For BaTiO3 (P4mm), I searched for the biaxial strain in the (100) plane that gives a volume per atom of 12.491 Å³, within 0.020 Å³. The runs used PBEsol in the unnamed plane-wave code. Any run would have to use one of -1, -0.5, 0, +0.5 and +1 %.

At 0 %, the first result is 12.654 Å³. Right now the value is too high. Since stretching a crystal usually gives it more volume, I moved to −0.5 %. The value there is 12.570 Å³. A linear estimate through the last two runs points to about −0.97 %. −1 % is the nearest setting available, and it gives 12.487 Å³. That is within the tolerance, so the search stops here.